The task is to find the share of Se replaced by S that brings the lattice parameter a of BeSe (zinc blende) to 4.88 Å. A deviation of up to 0.01 Å is accepted. We use LDA in GPAW 26.7.0. The calculations can be done at 0, 25, 50, 75 and 100 % only.

We start at 0 %. The result is 5.09 Å.
The search started from an extreme setting. That run gave a value that was too high. All remaining settings therefore lie on one side. The next choice was 25 %, which gave 5.02 Å.
The last two runs suggest, on a straight line, about 75 %. So the next run is at 75 %, the nearest setting. It gives 4.88 Å.
This is close enough to the target of 4.88 Å. The search stops here.